Problem: find the strain along [100] under uniaxial stress for which the calculated mean nearest-neighbour distance of Zr2SiGeO8 (I-4) lies within 0.0004 Å of 1.7801 Å. Method: PET-OMAD-S, in UPET. Only the following settings are available for runs: -3, -2, -1 and 0 %.

At 0 %, the starting point, the result is 1.7887 Å.

At this stage the value is too high. Physics helps with the next step: stretching a crystal usually moves its atoms apart. We therefore choose −2 %, which gives 1.7829 Å.

A straight line through the last two runs reaches the target at about −3.0 %. The nearest available setting is −3 %, which gives 1.7801 Å.

The value falls within the tolerance, so no further runs are needed. In all, the search took three runs.